# Mn2Fe3Ni5 (P2/m): setting density by biaxial strain in the (001) plane

Search over biaxial strain in the (001) plane for Mn2Fe3Ni5 (P2/m). Target density: 8.5 g/cm³ ± 0.1 g/cm³. Method PBE, program VASP. The grid of settings is fixed at -3, -1.5, 0, +1.5 and +3 %, so every run has to use one of these.

Starting at 0 %: 8.1 g/cm³. Current result: too low. Because stretching a crystal usually lowers its density, -3 % is the setting to try next. The run gives 8.5 g/cm³. Close enough to the target of 8.5 g/cm³. Search finished.